Target for TiSiO4 (P2): a band gap of 3.48 eV, within 0.01 eV. I change the biaxial strain in the (010) plane and calculate each setting with LDA in CP2K. All geometries come from an earlier relaxation with PBE. The settings open to me are 0, +1, +2 and +3 %, and nothing else.

The first run, at 0 %, gives 3.73 eV. My starting point was already at the end of the range, and the result there was too high. That leaves only one direction to go, so the next run was +2 %, which gave 3.57 eV. Drawing a straight line through the last two points puts the target near +3.1 %. At +3 %, the nearest available, the result is 3.48 eV. That matches 3.48 eV within tolerance. Done.